The question is at which biaxial strain in the (0001) plane the volume per atom of EuZn2SeC (P3m1) reaches 18.002 Å³, within 0.040 Å³. I answer it with PBE calculations in VASP. I can run the calculations at -3, -2, -1 and 0 % and at no other settings.

My first run is at 0 %. It gives 18.257 Å³.

The value so far is too high. Since stretching a crystal usually gives it more volume, I move to -2 %, which gives 17.784 Å³.

Drawing a straight line through the last two results, I expect the target near -1.1 %. I run the nearest available setting, -1 %, and get 18.021 Å³.

It falls within the tolerance, which ends the search after three runs.